We search 9 films that contain germanium for one with a surface energy of 1.56 J/m² to within 0.05 J/m², computing each candidate in turn with PET-OMat-S+D3(BJ) in UPET 0.3.1.

The candidates and their mean nearest-neighbour distance, as obtained in earlier calculations, are:

```
candidate          crystal structure    film  mean nearest-neighbour distance (Å)
Zr2Pt2SiGe(11-20)                R3m   4.4 Å                                2.508
In2GeTe(110)                   I-42d   9.0 Å                                2.710
Ge2SiN4(010)                  P2_1/m   6.0 Å                                1.730
GeSnO4(010)                     Cmmm   6.6 Å                                1.937
SiGeO4(100)                  P-42_1m   6.5 Å                                1.771
Si2GeN4(010)                  P2_1/m   7.5 Å                                1.709
Ge3N4(0001)                   P6_3/m   4.6 Å                                1.798
ZrGeO4(001)                   I4_1/a  13.2 Å                                1.845
Ti3Pt3SiGe2(100)               I-4m2   4.2 Å                                2.494
```

The choice of the next candidate follows a trend seen in earlier results for films that contain germanium: a larger mean nearest-neighbour distance mostly accompanies a lower surface energy.

Starting with Ti3Pt3SiGe2(100), we obtain a surface energy of 2.21 J/m². Since the value lies above the target, we choose In2GeTe(110), a crystal with a larger mean nearest-neighbour distance (2.710 Å). It returns 0.50 J/m². A straight line through the last two results puts the target at a mean nearest-neighbour distance of about 2.576 Å. Of the remaining candidates, Zr2Pt2SiGe(11-20) comes nearest (2.508 Å) and gives 2.17 J/m². Within the candidate set, the search yields no hit. The expected mean nearest-neighbour distance of the wanted crystal, inferred from the results and the guiding rule, lies between 2.508 Å and 2.710 Å. No untried candidate falls in this range. The closest computed value is 2.17 J/m², for Zr2Pt2SiGe(11-20).